Tuning the minimum direct gap of CaSb2O6 (P-31m) by biaxial strain in the (0001) plane

To find the biaxial strain in the (0001) plane giving CaSb2O6 (P-31m) a minimum direct gap of 5.50 eV (tolerance 0.04 eV), a series of mBJ calculations was run in VASP. All calculations used geometries relaxed beforehand with PBEsol. Calculations are available only at the following settings: -4.5, -3, -1.5 and 0 %.

The first run, at 0 %, gives 4.81 eV. The first run used a setting at one end of the range, and its result was too low. Only settings on one side of it remain, so −1.5 % is run next. It gives 5.19 eV. A linear estimate from the last two points puts the target near −2.7 %. The run at −3 %, the closest available setting, gives 5.49 eV. The deviation from the target is within the tolerance, which ends the search.